**Finding a wanted volume per atom within crystals that contain tungsten**

Which of 10 crystals that contain tungsten has a volume per atom of 12.489 Å³, within 0.200 Å³? To answer this, LDA calculations in VASP 6.6.1 were run for one candidate at a time. For all candidates, the mean atomic mass was known beforehand:

```
candidate           mean atomic mass (u)
WMoSiN (Pmm2)                       80.5
W3MoO12 (P4/mmm)                    52.5
NbWB2 (Amm2)                        74.6
Nb5Co4W (P4/mmm)                    88.4
TaWSe2S2 (P3m1)                     97.8
Ta2Nb5WC2N6 (I4mm)                  69.9
Nb2W2Mo (C2/m)                     129.9
RuW (P4/mmm)                       142.5
V4WCN4 (P3m1)                       45.6
WAs2O7 (P2_1/c)                     44.6
```

Among crystals that contain tungsten, a higher mean atomic mass had mostly gone with a larger volume per atom in earlier results. The search used this as a guide, within crystals that contain tungsten only.

Candidate 1, Ta2Nb5WC2N6, gave a volume per atom of 10.414 Å³. The result lay below the target. The next candidate, TaWSe2S2, had a higher mean atomic mass (97.8 u) and gave 18.979 Å³. Linear estimate of the mean atomic mass at the target: about 76.7 u. Nearest remaining candidate: NbWB2 (74.6 u). Result: 10.552 Å³. A straight line through the last two results put the target at a mean atomic mass of about 79.9 u. Of the remaining candidates, WMoSiN came nearest (80.5 u) and gave 12.470 Å³. This was the crystal sought, and the search for 12.489 Å³ ended after four runs.